Finding the biaxial strain in the (0001) plane at which PtSb (NiAs type) reaches a target strain normal to the plane

Calculations with PBE in VASP were used to determine the biaxial strain in the (0001) plane at which PtSb (NiAs type) attains a strain normal to the plane of −1.175 %, within 0.100 %. Only the settings -2, -1, +1 and +2 % are accessible in the present set of runs.

The first run, at +2 %, gives −1.437 %. At this stage the result was too low. It is known that a crystal that is stretched in a plane usually gets thinner across it, so +1 % was chosen next, giving −0.793 %. Linear interpolation between the results for the adjacent settings +1 % and +2 % reaches the target of −1.175 % at about +1.6 %, but no available setting lies there. Both results fall outside the tolerance, and the closer one, −1.437 %, belongs to +2 %.